**Which of the crystals of space group Cm meets a target minimum direct gap**

The aim is to find, among 10 crystals of space group Cm, one with a minimum direct gap of 1.380 eV, within 0.080 eV. Candidates are calculated one by one with r2SCAN in GPAW. The mean atomic mass is already known for every candidate:

```
candidate     mean atomic mass (u)
In4AsP3                       78.4
Y3Sc2In3N8                    50.8
In2AsP                        83.9
Mg2ZnCdSeS3                   50.2
ScInN2                        46.9
Al2SiGeO7                     24.2
ZnCdHg3Te4Se                 136.9
Cd5PbSe4S2                    95.8
ZnCdTe2                      108.2
Cd4TeSeS2                     90.0
```

Among crystals of space group Cm, earlier results link a higher mean atomic mass to a smaller minimum direct gap in most cases. The search uses this. First calculated is ZnCdHg3Te4Se: 0.174 eV. The value falls short of the target, which points to a lower mean atomic mass. ZnCdTe2, with 108.2 u, gives 1.376 eV. The search ends here. This crystal meets the target of 1.380 eV.